# Screening crystals of space group P6_3mc by volume per atom

The search covers 9 crystals of space group P6_3mc and seeks a volume per atom of 30.64 Å³, within 0.90 Å³, using PET-MAD-S 1.6 in UPET 0.3.1 for one candidate after another. The table below gives the known mean atomic mass for all candidates.

\begin{tabular}{lr}
\hline
candidate & mean atomic mass (u) \\
\hline
SiC & 20.0 \\
SnC & 65.4 \\
K6CdTe4 & 77.9 \\
GeC & 42.3 \\
MgTe & 76.0 \\
HgZnTe2 & 130.3 \\
AlGa2As3 & 65.2 \\
TaSiC2 & 58.3 \\
HfNbP2 & 83.3 \\
\hline
\end{tabular}

The search relies on a trend from earlier results for crystals of space group P6_3mc: where the mean atomic mass is higher, the volume per atom is mostly larger as well.

1. Starting with SnC, the search obtains 16.08 Å³.
2. The result falls short of the target. The search moves to a higher mean atomic mass and takes HfNbP2 (83.3 u), which gives 17.09 Å³.
3. That is too low, so the next candidate has a higher mean atomic mass: HgZnTe2, with a mean atomic mass of 130.3 u. It gives 31.91 Å³.

The search ends without a match. The results so far and the rule that guides the search place the wanted crystal at a mean atomic mass between 83.3 u and 130.3 u, but no untried candidate falls in that range. The closest result belongs to HgZnTe2, at 31.91 Å³.